The density of Na (bcc) as a function of share of Na replaced by Li

A series of PBEsol calculations in GPAW was undertaken to establish the share of Na replaced by Li at which the density of Na (bcc) lies within 0.02 g/cm³ of 1.06 g/cm³. The runs are restricted to 0, 37.5, 87.5 and 100 %, and no other settings are available.

The initial run was made at 87.5 % and produced 0.67 g/cm³.

The result lies below the target. Since one run alone does not indicate the direction of change, a further calculation was performed at 0 %. It gave 1.05 g/cm³. The tolerance is met, and the search is accordingly closed.